Question: at what biaxial strain in the (0001) plane does the volume per atom of GaInP2 (P3m1) reach 23.4 Å³, within 0.1 Å³? I answered this with PET-OMat-S+D3(BJ) calculations in UPET. Only 0, +1.5, +3 and +4.5 % can be run, and nothing in between.

A first run at 0 % yields 22.8 Å³. The value so far is too low. Since stretching a crystal usually gives it more volume, the next setting to try is +1.5 %, which gives 23.4 Å³. That is within the tolerance of the target, so the search stops here after two runs.